To find a crystal among 12 crystals that contain tin whose elastic constant C11 equals 298 GPa within 10 GPa, we calculated the elastic constant C11 candidate by candidate using MACE-MPA-0 in MACE. For each candidate, the formation energy obtained in earlier calculations is given in the table below.

| candidate | structure | formation energy (eV/atom) |
|---|---|---|
| AgPd2Sn | F-43m | -0.26 |
| Li2MnSnS4 | I-42m | -0.86 |
| CdSnSb2 | I-42d | -0.04 |
| Hf5SnN8 | R-3m | -1.32 |
| Si12Sn3C | P3m1 | 0.17 |
| ScPtSn2 | P4/mmm | -0.57 |
| Mg2SnO4 | spinel | -2.38 |
| MgSnPb4Te6 | P-3m1 | -0.47 |
| HfAl2SnO6 | R3 | -2.74 |
| Co3Ag3Sn2 | R3m | 0.25 |
| Ca2TiSnO6 | P4/mmm | -2.72 |
| Ge3Sn3P8 | R-3m | 0.20 |

Earlier results for crystals that contain tin link a higher formation energy to a lower elastic constant C11 in most cases, and this tendency served as a guide in choosing among them.

For the first candidate, HfAl2SnO6, we obtain an elastic constant C11 of 311 GPa. The value exceeds the target, and we therefore selected Ca2TiSnO6, whose formation energy of -2.72 eV/atom is higher. Its calculation gives 291 GPa. This crystal is therefore the one sought, and the search ended after two runs.